This entry determines the pressure at which LiNbO3 (R-3c) attains a band gap of 5.20 eV, within a tolerance of 0.01 eV. The calculations use GLLB-SC and were run in GPAW. Before these calculations, the structures were relaxed with a different method, PBEsol. Calculations can be performed only at the following settings: 0, 4, 8 and 16 GPa.

A first calculation at 0 GPa yields 4.94 eV. The next run uses 8 GPa and gives 5.12 eV. It was chosen because the first run, at a setting at one end of the range, had given a value that was too low, which left only settings on one side.

Since the last result approached the target without reaching it, the setting is moved further on, to 16 GPa, yielding 5.20 eV. This result agrees with the target of 5.20 eV within the tolerance, and the search ends after three runs.

The following table gives all runs in the order in which they were made.

| pressure (GPa) | band gap (eV) |
|---|---|
| 0 | 4.94 |
| 8 | 5.12 |
| 16 | 5.20 |